## Finding a crystal of the right degree of spin polarisation near the Fermi level among crystals of space group Cmmm that contain oxygen

Which of the 12 crystals of space group Cmmm that contain oxygen has a degree of spin polarisation near the Fermi level of 44.02 %, within 3.00 %? We calculate the degree of spin polarisation near the Fermi level of one candidate after another with PBE in VASP 6.6.1. We begin from the volumes per atom obtained in earlier calculations, shown for each candidate in the table that follows.

```
candidate  volume per atom (Å³)
SrMn2O3                  13.987
TaVO4                    11.287
MnCrO4                    9.522
NbVO4                    11.153
MnWO4                    11.301
MnPtO4                   10.398
MoGeO4                   10.604
MoSnO4                   12.224
BaMn2O3                  15.957
VCrO4                     9.825
CaMn2O3                  12.449
HfVO4                    11.384
```

Within crystals of space group Cmmm that contain oxygen, those with a larger volume per atom have in earlier results mostly shown a lower degree of spin polarisation near the Fermi level, so the volume per atom serves as a guide when choosing among the candidates. We start with TaVO4 and obtain a degree of spin polarisation near the Fermi level of 95.46 %. The result is too high, so we pick SrMn2O3, which has a larger volume per atom of 13.987 Å³. Its calculation gives 27.67 %. Since the result is below the target, we turn to a crystal with a smaller volume per atom, namely MoSnO4 (12.224 Å³). It gives 88.04 %. That is too high, so the next candidate should have a larger volume per atom: CaMn2O3, with 12.449 Å³, which gives 39.97 %. After four runs, the search stops without finding the crystal it was meant to find. The rule behind the search and the values obtained so far place the wanted volume per atom between 12.224 Å³ and 12.449 Å³, but no remaining candidate has a volume per atom in that range. Of the crystals computed, CaMn2O3 came closest, with 39.97 %.